At which strain along [0001] under uniaxial stress does the mean nearest-neighbour distance of B5As2P3 (R3m) reach 1.9828 Å, within 0.0030 Å? LDA calculations in CP2K answer this. Calculations are available only at -3, -1.5, 0, +1.5 and +3 %.

The search begins at 0 % with a result of 1.9575 Å.

The last result is too low. As stretching a crystal usually moves its atoms apart, the next candidate is +3 %, whose run gives 1.9833 Å.

The result lies within the tolerance, and the search stops here.